### Screening films that contain tin by their surface energy

Our task is to find a crystal. It should have a surface energy of 0.6 J/m², within 0.1 J/m². The candidates are 10 films that contain tin, and we calculate them one by one with PET-MAD-S 1.6 in UPET.

The next table shows one known value per candidate. It is the mean nearest-neighbour distance, taken from earlier calculations.

```
candidate          crystal structure    film  mean nearest-neighbour distance (Å)
SnO2(010)                       Pbcn  11.7 Å                               2.0108
GeSn4C3(11-20)                   R3m   9.4 Å                               2.2128
ZnSnN2(100)                   Pca2_1  11.8 Å                               1.9856
TiSnS4(110)                     Imma  10.2 Å                               2.3871
Zr2SnC(11-20)               P6_3/mmc   5.1 Å                               2.4031
ZnSnSb2(110)                   I-42d   6.7 Å                               2.6722
CuAgSn(001)                   I4/mmm  12.8 Å                               2.7010
Ge2SnTe2Se(11-20)               P3m1   4.2 Å                               2.7054
Li7Sn2(110)                     Cmmm  11.9 Å                               2.6839
Cu2AgSn(100)                    Pmmn   4.4 Å                               2.6252
```

We can use earlier results for films that contain tin. In these, a larger mean nearest-neighbour distance usually comes with a lower surface energy. So the mean nearest-neighbour distance helps us choose.

1. The first candidate is Li7Sn2(110). Its surface energy comes out as 1.1 J/m².
2. The target is lower than this. We move to a crystal with a larger mean nearest-neighbour distance. That is Ge2SnTe2Se(11-20), at 2.7054 Å. The result is 0.2 J/m².
3. This falls short of the target. Next we look for a smaller mean nearest-neighbour distance. We take CuAgSn(001), whose mean nearest-neighbour distance is 2.7010 Å. It yields 0.5 J/m².

This is the crystal we were looking for. The search stops here.